### Searching crystals of four elements for a wanted bulk modulus

Here we search among crystals. There are 10 crystals of four elements to choose from. We want a bulk modulus of 216.42 GPa (within 8.00 GPa). Each calculation uses UPET with PET-OMAD-S and covers one candidate. We already know the mean nearest-neighbour distance of every candidate from earlier calculations. Here they are.

| candidate | structure | mean nearest-neighbour distance (Å) |
|---|---|---|
| Ti2TaC2N | P-3m1 | 2.144 |
| AlGa2SbAs2 | Pmn2_1 | 2.483 |
| Ag2HgSiTe4 | I-42m | 2.633 |
| TiRuW2O8 | Pm | 1.929 |
| AlGaIn2P4 | P3m1 | 2.410 |
| BaW2PbO8 | I-4 | 1.938 |
| Si2SnPbO8 | Cmmm | 1.846 |
| Si4Ge5Sn2C | Cm | 2.270 |
| Al2GaIn2As5 | R3m | 2.501 |
| Bi2Sb2Te5Se | Cm | 2.989 |

Among crystals of four elements, a larger mean nearest-neighbour distance mostly goes with a lower bulk modulus. This guides our choice. We start with BaW2PbO8. The result is 65.03 GPa. To bring the value up, the next candidate has a smaller mean nearest-neighbour distance: Si2SnPbO8 (1.846 Å). The result is 217.96 GPa. This is close enough. Si2SnPbO8, with 217.96 GPa, meets the target. We needed two runs.